# Crystals that contain boron and the search for a wanted band gap

The task is to find, among 12 crystals that contain boron, a crystal with a band gap of 6.096 eV within 0.200 eV. We use PBE in ABINIT 10.8.3 and treat the candidates one by one.

The starting point is the mean nearest-neighbour distance of each candidate, which earlier calculations supply as follows.

```
candidate	mean nearest-neighbour distance (Å)
LuB2 (P6/mmm)	2.119
KBH4 (F-43m)	1.497
InB2N3 (Cm)	1.569
YB2 (P6/mmm)	2.171
ScTi2B6 (R-3m)	1.981
BP (zinc blende)	1.970
ScAlGaBP4 (P1)	2.208
AlB5N6 (P31m)	1.595
Ga3InB4O12 (R32)	1.514
ScAlGaBP4 (Pm)	2.211
YNi2B2C (I4/mmm)	1.861
InBAs2 (P3m1)	2.294
```

The choice of the next candidate follows a trend seen in earlier results for crystals that contain boron: a larger mean nearest-neighbour distance mostly comes with a smaller band gap.

For ScTi2B6, our first candidate, the calculation yields 0.000 eV. Too low a value calls for a smaller mean nearest-neighbour distance. With 1.497 Å, KBH4 fits, and its calculation yields 6.208 eV. The result meets the target of 6.096 eV, so this crystal is the one sought.